## Search over biaxial strain in its plane for a target mean nearest-neighbour distance of Bi2Te3 (single layer)

Task: find the biaxial strain in its plane at which Bi2Te3 (single layer) has a mean nearest-neighbour distance of 3.0985 Å (tolerance 0.0009 Å). Calculations are run with PET-OMAD-S in UPET. Only the settings 0, +0.75, +1.5 and +2.25 % are available for calculation.

At +1.5 %, 3.0918 Å is obtained.

Because stretching a crystal usually moves its atoms apart, and the value obtained so far is too low, the search was moved to +2.25 %. This run gave 3.0981 Å.

The value is within the tolerance, and the search was stopped here, after two runs.